PBE calculations in VASP 6.6.1 are used to find the biaxial strain in the (001) plane at which ZrHf3O8 (Pmm2) has a mean nearest-neighbour distance of 2.074 Å, to within 0.002 Å. Only the settings -1.6, -0.8, 0, +0.8 and +1.6 % are open for runs.

First run at 0 %: 2.066 Å.

So far the result is too low. Because stretching a crystal usually moves its atoms apart, the search moves to +0.8 %. The result there is 2.074 Å. That lies close enough to the target of 2.074 Å, and the search stops here after two runs.